**Band gap on the k-point mesh as a criterion for choosing among crystals of space group Fmm2**

For 14 crystals of space group Fmm2, the band gap on the k-point mesh is not yet known. The crystal that reaches 0.5 eV, within 0.1 eV, is located by calculating the candidates successively with PBE+U in VASP. A gap below 0.1 eV counts as zero.

The volume per atom of each candidate, known from earlier calculations, is listed in the table below.

| candidate | volume per atom (Å³) |
|---|---|
| BaCr2F10 | 16.9 |
| K3VO3F2 | 18.3 |
| Ba4Cr6WO16 | 19.6 |
| EuGa3Ni10 | 13.3 |
| GdCo4Ge2Sn4 | 17.9 |
| Sr4Mn2TlO9 | 14.0 |
| Ca4Ni6WO16 | 16.7 |
| Sr4Co6WO16 | 17.4 |
| Ba4Ni6SO16 | 17.4 |
| Fe6Pb4O13 | 18.7 |
| Sr4Fe6O13 | 18.4 |
| Ca2Ta3Ni2O10 | 12.6 |
| Ca4Mn6O13 | 14.7 |
| Ba4Cr2Co2O9 | 15.3 |

Earlier results for crystals of space group Fmm2 show that those with a larger volume per atom mostly have a larger band gap on the k-point mesh. This guides the choice of candidates. Ca4Ni6WO16 is calculated first and gives 1.8 eV. As the result exceeds the target, the next candidate should have a smaller volume per atom. Sr4Mn2TlO9, with 14.0 Å³, gives 0.0 eV. Drawing a straight line through the last two points, one expects the target at a volume per atom of roughly 14.8 Å³. Ca4Mn6O13, with 14.7 Å³, lies nearest to this and yields 0.5 eV. This crystal is the one sought, and the search concludes after three runs.